At what strain along [100] under uniaxial stress does the minimum direct gap of ZrHfSi2O8 (I-4m2) reach 4.953 eV, within 0.010 eV? This is determined by calculations with PBE in ABINIT. Only the settings -2.4, -1.2, 0, +1.2 and +2.4 % are available for runs.

The search begins at 0 %, with a result of 5.028 eV. The value is too high, but a single run does not indicate the direction. A second run at +1.2 % gives 4.955 eV. This is within the tolerance, and the search ends here.